# Identifying which of the films that contain nitrogen meets a set minimum direct gap

Calculations with PBE in GPAW were run on one candidate at a time to find which of 12 films that contain nitrogen had a minimum direct gap of 0.9 eV, within 0.1 eV.

The following values of mean nearest-neighbour distance, one per candidate, came from earlier calculations.

| candidate | crystal structure | film | mean nearest-neighbour distance (Å) |
|---|---|---|---|
| TaNO(001) | P2_1/c | 5.2 Å | 1.93 |
| Si2GeN4(100) | P2_1/m | 13.5 Å | 1.75 |
| YScInN3(010) | Imm2 | 9.5 Å | 2.27 |
| In2PN(11-20) | P3m1 | 5.8 Å | 2.23 |
| Sc2InN3(110) | I4/mmm | 4.6 Å | 2.17 |
| YScAlN3(100) | C2/m | 14.4 Å | 2.07 |
| ScAlN2(110) | P4/mmm | 6.5 Å | 2.08 |
| ScBN2(110) | C2/m | 7.8 Å | 1.59 |
| Ge2N2O(110) | Imm2 | 8.8 Å | 1.80 |
| Sn3N4(0001) | P6_3/m | 3.5 Å | 2.03 |
| AlIn5N6(10-10) | P31m | 5.3 Å | 2.03 |
| BeSiN2(110) | I-42d | 10.1 Å | 1.72 |

Earlier results for films that contain nitrogen showed that those with a larger mean nearest-neighbour distance mostly had a smaller minimum direct gap. This guided the choice of candidates.

Sn3N4(0001) was calculated first and gave 1.3 eV.

The result was above the target, so the next candidate had a larger mean nearest-neighbour distance. This was Sc2InN3(110) (2.17 Å), which gave 0.9 eV.

This crystal was within the tolerance of the target, and the search ended after two runs.